Setting the volume per atom of K3TaNb2O9 (Cmmm) by varying the strain along [010] under uniaxial stress

Which strain along [010] under uniaxial stress gives K3TaNb2O9 (Cmmm) a volume per atom of 12.998 Å³, allowing 0.006 Å³? The answer comes from calculations with PET-OMat-S+D3(BJ), run in UPET 0.3.1. Runs can only be done at -1, -0.5, 0, +0.5 and +1 %. Nothing in between is available.

Starting at 0 %, the calculation returns 13.030 Å³. So far the result is too high. It is known that stretching a crystal usually gives it more volume. This points to -1 % as the next setting, and it gives 12.968 Å³. From a linear estimate through the last two points, the target lies near -0.52 %. The closest available setting, -0.5 %, yields 12.999 Å³. The target of 12.998 Å³ is met within the tolerance, and the search finishes after three runs.

The following table summarizes every run so far, in chronological order.

```
strain (%)  volume per atom (Å³)
0                         13.030
-1                        12.968
-0.5                      12.999
```